The search described below seeks the strain along [111] under uniaxial stress at which InTe (rock salt) has a density of 6.687 g/cm³, within 0.005 g/cm³, with every run done with r2SCAN in GPAW 26.7.0. Runs are available at -2.4, -1.2, 0, +1.2 and +2.4 % and at no other settings, which means the setting in question can only be one of these.

The initial run is made at 0 % and gives 6.716 g/cm³. It is known that stretching a crystal usually lowers its density. With the current value too high, this pointed the search toward +2.4 %, and the run there gave 6.665 g/cm³. A linear estimate from the last two results places the target near +1.4 %. The closest setting available is +1.2 %, where the value is 6.690 g/cm³. Since the value is within the tolerance, the search ends at this run, having used three runs in total.